The question is which pressure brings the change in volume per atom of Co2NiSi6 (Immm) to −2.61 %, within 0.30 %. Calculations with PET-OMAD-S in UPET 0.3.1 answer it. Runs are possible only at 5, 10, 15 and 20 GPa.

At 20 GPa, the first result is −8.96 %.

The first setting lay at the edge of the range. The resulting value was too low. The search could only continue in one direction. It continued with 15 GPa. The value there is −7.20 %.

Fitting a straight line to the last two points puts the target at about 2.0 GPa. The run at 5 GPa, the nearest option, gives −2.64 %.

This meets the target of −2.61 % within the tolerance. The search stops after three runs.